Among 15 crystals that contain germanium, we look for one whose minimum direct gap comes to 1.53 eV, with a tolerance of 0.04 eV. We compute the minimum direct gap candidate by candidate, using SCAN in GPAW 26.7.0. Before these calculations, we relax the crystal structures with rev-vdW-DF2. Before the search, we collect the known mean atomic mass of every candidate in a table.

| candidate | mean atomic mass (u) |
|---|---|
| Y2Ge2Te5 (P-3m1) | 107 |
| YGe2SbTe5 (P3m1) | 110 |
| GeSnSe2 (Pmn2_1) | 87 |
| Ge4TeSe2S (Pm) | 76 |
| Ge2SeS (P2_1/m) | 64 |
| GeSe (wurtzite) | 76 |
| Ge2Sn2TeSe2S (Pm) | 88 |
| GeSnSe2 (P2_1/m) | 87 |
| ScGe2SbS5 (P3m1) | 52 |
| ScGe2SbTe5 (P3m1) | 106 |
| Ge3SnTeSe3 (Pm) | 88 |
| GeBiSb3Te7 (P3m1) | 128 |
| Ge4S3O (Pm) | 50 |
| Ge4Te2SeS (Pm) | 82 |
| ScGe2SbSe5 (P3m1) | 79 |

Among crystals that contain germanium, a higher mean atomic mass mostly goes with a smaller minimum direct gap, according to earlier results. This guides which candidate I pick next.

1. We begin the search with GeSnSe2 (Pmn2_1). Its minimum direct gap comes out as 0.94 eV.
2. To raise the result, we look for a crystal with a lower mean atomic mass. ScGe2SbS5, at 52 u, gives 0.93 eV.
3. Against the rule of thumb, ScGe2SbS5 takes us further from the target. The mean atomic mass alone does not decide the outcome, and we go on. Since the last value is too low, the next candidate is Ge4S3O, with a lower mean atomic mass of 50 u. We obtain 1.51 eV.

The result for Ge4S3O, 1.51 eV, meets the target, and we stop after three runs.